Finding the strain along [100] under uniaxial stress that gives ZrO2 (P2_1/c) a chosen uniaxial stress

We look for the strain along [100] under uniaxial stress at which the uniaxial stress of ZrO2 (P2_1/c) reaches 2.200 GPa within 0.500 GPa, and answer this with PBEsol calculations in the unnamed code. Calculations are possible at -2.4, -1.2, +1.2 and +2.4 % and at no intermediate or further settings.

We start at -2.4 % and obtain -4.541 GPa.

So far the result is too low, and more stretching needs more tensile stress. The search therefore continues with -1.2 % and obtains -2.328 GPa.

A straight line through the two latest results crosses the target near +1.3 %. We therefore calculate at +1.2 %, the nearest setting, and get 2.519 GPa.

The result meets the target within the tolerance, and the search stops after three runs.